Which of 9 crystals that contain oxygen comes to a band gap of 4.0 eV, give or take 0.1 eV? To find out, MVS calculations in VASP 6.6.1 are run for one candidate at a time. Atomic positions and cells were taken from a prior relaxation with r2SCAN.

Already known for all of them, the mean atomic mass is shown in the following table.

```
candidate        mean atomic mass (u)
Y2TaAs3O (Immm)                    86
SrCaO2 (P4/mmm)                    40
AlGaO3 (R3c)                       29
SnSiO4 (F-43m)                     35
Y2TaN3O (Immm)                     60
SrO (rock salt)                    52
HfSnO4 (Cmmm)                      60
SrBi2O6 (P-31m)                    67
AlInO3 (R3c)                       38
```

Within crystals that contain oxygen, previous results suggest that a higher mean atomic mass usually comes with a smaller band gap, so the mean atomic mass serves as a guide. The search opens with AlGaO3, for which the result is 5.2 eV. Since the result lies above the target, the next candidate should have a higher mean atomic mass. The crystal SrCaO2, with 40 u, gives 4.0 eV. The value is close enough to the target of 4.0 eV, so the search ends with this crystal.